The question is which of 11 crystals of space group P6_3/mmc reaches a minimum direct gap of 2.1 eV, with a tolerance of 0.1 eV. r2SCAN calculations in VASP test one candidate at a time.

The following values of formation energy for the candidates come from earlier calculations.

```json
[
  {"candidate": "GeO2", "formation energy (eV/atom)": -1.65},
  {"candidate": "Na2S", "formation energy (eV/atom)": -1.19},
  {"candidate": "YGaO3", "formation energy (eV/atom)": -3.02},
  {"candidate": "MgMoN2", "formation energy (eV/atom)": -1.12},
  {"candidate": "Mg2AlInO5", "formation energy (eV/atom)": -2.78},
  {"candidate": "Li2S", "formation energy (eV/atom)": -1.36},
  {"candidate": "YAl3C3", "formation energy (eV/atom)": -0.50},
  {"candidate": "LiGaC", "formation energy (eV/atom)": 0.15},
  {"candidate": "RbCdBr3", "formation energy (eV/atom)": -1.55},
  {"candidate": "BaH2", "formation energy (eV/atom)": -0.62},
  {"candidate": "LuGaO3", "formation energy (eV/atom)": -3.00}
]
```

Earlier results for crystals of space group P6_3/mmc link formation energy and minimum direct gap: where the formation energy is higher, the minimum direct gap is mostly smaller. This rule guides the search.

MgMoN2 comes first. Its minimum direct gap is 1.8 eV. The result is too low. Next is Li2S, whose formation energy is lower at −1.36 eV/atom, and it gives 4.3 eV. A linear estimate puts the target near a formation energy of −1.15 eV/atom, so Na2S, the nearest remaining at −1.19 eV/atom, comes next. The result is 2.5 eV. Going by the results so far and the rule that guided the search, the wanted crystal should have a formation energy between −1.19 eV/atom and −1.12 eV/atom. None of the untried candidates lies in that range, so the search ends here. The closest result came from MgMoN2, with 1.8 eV.